Our target is an effective hole mass of 1.35 mₑ, within 0.06 mₑ, among 13 crystals of space group P-4m2. Candidates are calculated one at a time with LAK in VASP.

We start from the band gap values of the candidates, which earlier calculations have already provided.

```
candidate	band gap (eV)
GePbC2	0.37
GaInN2	0.82
GaAlP2	2.30
GaAlAs2	1.66
LaTaO4	2.60
InBN2	1.26
Zn2TeSe	1.69
ScInN2	1.79
Al2SbP	1.25
GaAlSb2	0.79
GaBP2	1.10
ScNbO4	2.28
YGaN2	1.06
```

For crystals of space group P-4m2, earlier results indicate that the effective hole mass is mostly larger where the band gap is larger. We rely on this when choosing candidates.

Calculating LaTaO4 first, we find an effective hole mass of 4.34 mₑ. This is too high, so we turn to a crystal with a smaller band gap: GaInN2, whose band gap is 0.82 eV. It gives 0.23 mₑ. From a linear estimate based on the last two results, the target corresponds to a band gap near 1.31 eV. The closest remaining candidate is InBN2 (1.26 eV), which yields 0.37 mₑ. Since the value is too low, the next candidate should have a larger band gap. We chose Zn2TeSe, with 1.69 eV, and found 0.28 mₑ. The result for Zn2TeSe moved away from the target, against the rule of thumb, so the band gap is not all that matters here. We continue the search. To bring the result up, we pick a crystal with a larger band gap, namely ScNbO4 (2.28 eV), and obtain 1.34 mₑ. This is close enough to 1.35 mₑ to satisfy the tolerance, and we take this crystal as the result.